The search here runs through 9 crystals of space group P6_3/mmc, looking for a band gap of 0.91 eV within 0.10 eV. Each candidate is calculated in turn with B3PW91, using PySCF 2.15.1. The atoms sit where a prior relaxation with PBEsol placed them.

The mean atomic mass of every candidate is already known and is listed below.

```
candidate  mean atomic mass (u)
CsF                       75.95
BaAgAs                   106.71
BaAgSb                   122.32
Ge                        72.63
BaAgBi                   151.39
Li3As                     23.94
Li3P                      12.95
Li3Sb                     35.65
Rb2S                      67.67
```

For crystals of space group P6_3/mmc, earlier calculations suggest that the band gap is mostly smaller when the mean atomic mass is higher. The choice of candidates follows that trend. The search starts with BaAgBi, which gives 0.00 eV. Since the value is below the target, BaAgSb follows, its mean atomic mass of 122.32 u being lower. It returns 0.71 eV. A straight line through the last two results puts the target at a mean atomic mass of about 114.13 u. Of the candidates left, BaAgAs comes nearest (106.71 u), and it gives 0.94 eV. This crystal fits, and the search ends here.